Target: band gap of 3.882 eV ± 0.100 eV among 11 crystals of space group I-42d. Candidates are calculated one by one with HSE06@PBE in GPAW 26.7.0. All geometries come from a prior relaxation with PBEsol. Known mean atomic mass of each candidate:

```
candidate  mean atomic mass (u)
CaGeN2                    35.18
MgGeAs2                   61.69
LiPN2                     16.48
ZnBeO2                    26.60
NaGaS2                    39.21
BeSnP2                    47.42
MgCdS2                    50.21
ZnGeP2                    49.99
GeSn2N4                   52.30
MgCN2                     16.08
ZnGeN2                    41.51
```

Among crystals of space group I-42d, a higher mean atomic mass has mostly gone with a smaller band gap in earlier results. The search uses this to pick candidates.

First candidate: LiPN2, band gap 5.101 eV.

Too high. CaGeN2, whose mean atomic mass is 35.18 u, is higher in mean atomic mass and gives 4.064 eV.

A linear estimate puts the target at a mean atomic mass of about 38.46 u. NaGaS2 comes nearest with 39.21 u and yields 3.625 eV.

The search ended without a match. Based on the results so far and the search rule, the wanted crystal should have a mean atomic mass between 35.18 u and 39.21 u, but none of the untried candidates falls in that range. The closest result was that of CaGeN2, at 4.064 eV.